Target for Sn4Se3S5 (Cm): a lattice parameter c of 6.4157 Å, within 0.0050 Å. I change the pressure and calculate each setting with PBE+D3(BJ) in the unnamed code. I can only run the calculations at 0, 1, 2 and 4 GPa.

Starting at 0 GPa, I get 6.4519 Å. The current value is too high, and pressure usually shortens the lattice parameters. That points me to 1 GPa, which came out at 6.4250 Å. Still short of the target after a step the right way. I tried 2 GPa, further on: 6.4000 Å. I found no setting that works. Between the adjacent settings 1 GPa and 2 GPa the result passes through 6.4157 Å, but neither run is within tolerance. The nearer one is 1 GPa at 6.4250 Å. Drawing a straight line between the two results, I would expect the target at roughly 1.4 GPa.